At which share of Se replaced by S does HgSe (wurtzite) reach a lattice parameter b of 7.4487 Å, within 0.0200 Å? We determine this by PBEsol calculations with GPAW. In this protocol, the allowed settings are fixed to 0, 25, 50, 75 and 100 %. Intermediate settings cannot be run.

The starting point is 75 %, with a result of 7.2931 Å.

This is too low, and one point alone does not tell us which way to move. The second run, at 25 %, gives 7.4462 Å. That is close enough to the target, and no further run is needed.